The longitudinal speed of sound as a search criterion across crystals of four elements

The goal is a longitudinal speed of sound of 5.164 km/s, within 0.200 km/s. We test 15 crystals of four elements one by one, using PET-OMAD-S+D3(BJ) in UPET.

Earlier calculations provide the following values of volume per atom.

```
candidate   structure  volume per atom (Å³)
InCuW2O8           P2                11.344
MgZn2CdSe4         Pm                23.889
Sc5GaIn2N8         Cm                11.031
Y2Al3GaN6        P3m1                10.202
AlGaInP3           Cm                21.303
YAl2InN4          R3m                10.594
ScAl2InN4       P-42m                12.273
GaB2Sb2As        Imm2                18.660
GaBiSeO6         P312                11.822
YSc2In2N5         R3m                12.021
Y2Al5InN8        R-3m                10.050
YScAl2N4         R-3m                10.225
In4SbAs2P       P-42m                28.076
YSc4InN6           Cm                11.634
AlInBiP            Pm                27.235
```

Among crystals of four elements, those with a larger volume per atom mostly have a lower longitudinal speed of sound, according to earlier results. The search uses this trend.

1. We start with YSc2In2N5. It gives 7.126 km/s.
2. Since the value is too high, we try GaB2Sb2As. Its volume per atom of 18.660 Å³ is larger. The result is 5.292 km/s.

The tolerance is met. The search is complete after two runs.